This search determines the share of Cu replaced by Pd that gives Co2Cu (P2/m) a lattice parameter a of 4.3518 Å within 0.0030 Å. Each run is a PBEsol calculation in the unnamed plane-wave code. No runs can be made at settings other than 0, 8.33, 12.5 and 25 %.

The first run, at 25 %, gives 4.3858 Å. The first run used the setting at one end of the range. Its value was too high. Only settings on one side are left, so 8.33 % is next. It gives 4.3386 Å. The last two runs define a straight line that meets the target at about 13.0 %. Running at the nearest available setting, 12.5 %, gives 4.3525 Å. The result lies close enough to the target of 4.3518 Å, so no further run is needed.